Screening crystals that contain oxygen for a target minimum direct gap

We are looking for a crystal with a minimum direct gap of 0.80 eV, give or take 0.20 eV, among 11 crystals that contain oxygen. Each candidate is calculated in turn with r2SCAN+D4, using VASP.

Values of formation energy already calculated for the candidates:

```
candidate           formation energy (eV/atom)
LiBiO2 (P4mm)                            -1.59
Bi2O3 (Fd-3m)                            -1.32
LiBO2 (I-42d)                            -2.64
SiO2 (P6_222)                            -3.08
BaLiLaTeO6 (F-43m)                       -2.61
Tl2O (R-3m)                              -0.71
Lu2SO2 (P-3m1)                           -3.55
SiO2 (P4_12_12)                          -3.07
NaHO (Cmcm)                              -1.48
BaLaAgTeO6 (F-43m)                       -2.12
P2O3 (Fd-3m)                             -1.66
```

Previous results suggest that, for crystals that contain oxygen, the minimum direct gap is mostly smaller where the formation energy is higher. Candidates are picked with this in mind.

First up is SiO2 (P6_222), which gives 6.49 eV.

As the result is above the target, the next candidate should have a higher formation energy. Tl2O, at -0.71 eV/atom, comes out at 0.93 eV.

That is the one. Two runs in all.